Search for a target work function among films that contain arsenic

Calculations with PBEsol in VASP determine the work function of 13 films that contain arsenic, one at a time, until one comes to 5.27 eV, within 0.03 eV. Below is the mean nearest-neighbour distance of each candidate, taken from earlier calculations.

| candidate | crystal structure | film | mean nearest-neighbour distance (Å) |
|---|---|---|---|
| CuAsS(001) | Pnma | 10.7 Å | 2.217 |
| TaAs(110) | I4_1md | 3.6 Å | 2.545 |
| TaAs2(110) | C2/m | 9.3 Å | 2.592 |
| AuAsTe2(11-20) | P3m1 | 9.4 Å | 2.621 |
| Ga3In2As3P2(010) | Imm2 | 6.1 Å | 2.457 |
| MnAsO3(11-20) | R3m | 8.2 Å | 1.844 |
| CaCo2SiAs(101) | – | 7 Å, Si at the surface | 2.317 |
| AlIn2As3(001) | – | 8 Å, In at the surface | 2.628 |
| RbFe2As2(101) | I4/mmm | 10.7 Å | 2.510 |
| CoNiAs2(11-20) | – | 7 Å, Co at the surface | 2.291 |
| InAs(001) | rock salt | 16.9 Å | 2.789 |
| NiRhAs(100) | P4/nmm | 5.3 Å | 2.353 |
| MnAs(100) | Pnma | 5.4 Å | 2.417 |

Earlier data on films that contain arsenic show that the work function is mostly smaller where the mean nearest-neighbour distance is larger. This holds for films that contain arsenic and directs the search. First, MnAs(100) is calculated: 4.68 eV. Too low, so the search moves to a smaller mean nearest-neighbour distance. MnAsO3(11-20), with 1.844 Å, gives 5.26 eV. This crystal meets the target of 5.27 eV, so the search stops here.